### Search among films with (010) faces for a given ionisation energy

Which of 11 films with (010) faces has an ionisation energy of 2.039 eV, within 0.100 eV? The ionisation energy is calculated with r2SCAN in VASP, one candidate at a time. The geometries come from an earlier relaxation with PBEsol.

The table lists the band gap of every candidate, taken from earlier calculations.

```
candidate        crystal structure                     film  band gap (eV)
CdGeN2(010)                      –  14 Å, Cd at the surface            1.4
Ta2O5(010)                    Cmmm                    6.5 Å            2.4
Ga2In3AsP4(010)               Imm2                    4.1 Å            1.6
Ge4Te2SeS(010)                  Cm                   10.0 Å            0.8
Cd3Se2S(010)                  Imm2                   19.1 Å            1.5
K2PdO2(010)                   Immm                   10.5 Å            0.4
YSc3InN5(010)                 Imm2                    4.6 Å            1.5
Y2AlGaN4(010)                   Cm                    8.7 Å            1.8
LiGaS2(010)                 Pna2_1                   15.8 Å            3.4
HfTiO4(010)                 P2_1/m                    5.8 Å            4.6
AlAgSeS(010)                    Cc                    4.1 Å            2.9
```

Among films with (010) faces, a larger band gap has mostly gone with a higher ionisation energy in earlier results, and the choice follows this. Ta2O5(010) is run first and yields 5.875 eV. Above the target. A smaller band gap is tried with K2PdO2(010) (0.4 eV), which gives 1.990 eV. With this result the search is complete: this crystal meets 2.039 eV.